The aim is to find the biaxial strain in the (001) plane at which the volume per atom of SrCa2F6 (I4/mmm) reaches 13.82 Å³, to within 0.04 Å³. The volume per atom is calculated with r2SCAN+D3(BJ) in the unnamed plane-wave code. Calculations are available only at the following settings: -2, -1, 0, +1 and +2 %.

The first run, at 0 %, gives 14.17 Å³.
Because stretching a crystal usually gives it more volume, a value that is too high points the search towards −2 %, where the result is 13.79 Å³.
As this falls within the tolerance, the search is complete.